The question here is which of 11 crystals that contain arsenic reaches a band gap of 0.42 eV, give or take 0.05 eV. We calculated the band gap one candidate at a time, using PBE in GPAW. The geometries were relaxed first, using PBEsol, and then kept fixed for these calculations.

For every candidate the mean atomic mass is already known, and we list it here.

```
candidate    structure  mean atomic mass (u)
AlIn2As3            Cc                 80.23
AlBAs2             R3m                 46.91
IrAs2           P2_1/c                114.02
AlInAsP         Pmn2_1                 61.92
Al3InAs4            Cc                 61.93
InPt2As         Pmn2_1                144.98
SrCd2As2         P-3m1                 92.46
AlGa2As2P         P3m1                 57.87
CdGeAsP            R3m                 72.73
Ga3InAs4         P-43m                 77.96
Ga5InSb3As3         Cm                 87.79
```

Earlier results for crystals that contain arsenic show that those with a higher mean atomic mass mostly have a smaller band gap. We used this to guide which candidate to try.

We started with AlGa2As2P, which gives 1.05 eV. The value is above the target, so we picked SrCd2As2, which has a higher mean atomic mass (92.46 u). Its result is 0.29 eV. Drawing a straight line through the two latest results, we expect the target near a mean atomic mass of 86.54 u. The closest remaining candidate is Ga5InSb3As3 at 87.79 u, which gives 0.00 eV. With Ga5InSb3As3 the value moved the wrong way, even though the rule of thumb said otherwise. The mean atomic mass alone does not settle it, so we went on. Since the value is too low, the next choice is Al3InAs4, with a lower mean atomic mass of 61.93 u. Its result is 1.30 eV. From a straight line through the last two results, the target lies at a mean atomic mass of about 79.44 u. The nearest candidate left is AlIn2As3, with 80.23 u, giving 0.42 eV. This crystal fits the target of 0.42 eV, and the search ends after five runs.